At what biaxial strain in the (0001) plane does the density of LaCuO2 (R-3m) come to 5.592 g/cm³, within 0.020 g/cm³? Calculations with r2SCAN+D3(BJ)-ATM+SOC in the unnamed code will settle this. It is worth stating the constraint explicitly: the only settings available for runs are -2.4, -1.2, 0, +1.2 and +2.4 %.

At -1.2 %, the starting point, the result is 5.499 g/cm³.

The value so far is too low. Since stretching a crystal usually lowers its density, the next setting should lie on the side this indicates, and so we take -2.4 %, which gives 5.582 g/cm³.

That meets the tolerance, and we can stop after two runs.